**Screening crystals that contain boron for a target density of states near the Fermi level**

Target: a density of states near the Fermi level of 0.212 states/eV per atom, within 0.010 states/eV per atom, among 8 crystals that contain boron. Each candidate is calculated in turn using TPSS in Quantum ESPRESSO 7.5. Each structure had first been relaxed with PBEsol.

Known values of mean atomic mass for all candidates are as follows.

```
candidate         mean atomic mass (u)
Fe3PtB2 (Fmm2)                    64.0
Fe3NiB2 (Fmm2)                    41.3
FeNiB (Ima2)                      41.8
FeNiB2 (Amm2)                     34.0
Li3Hf2Ir3B (R3m)                 107.3
FeCoB2 (Pmc2_1)                   34.1
Li3Zr2Ir3B (R3m)                  87.9
BaBC7 (Amm2)                      25.8
```

In crystals that contain boron, as earlier results show, a higher density of states near the Fermi level mostly accompanies a higher mean atomic mass. The search uses this as a guide.

Candidate one is FeNiB: 0.644 states/eV per atom. The last result is too high, so a crystal with a lower mean atomic mass comes next: FeNiB2, at 34.0 u. It gives 0.312 states/eV per atom. That is too high. The next candidate has a lower mean atomic mass: BaBC7 (25.8 u), which gives 0.214 states/eV per atom. That matches the target of 0.212 states/eV per atom within the tolerance, so this is the crystal looked for, found after three runs.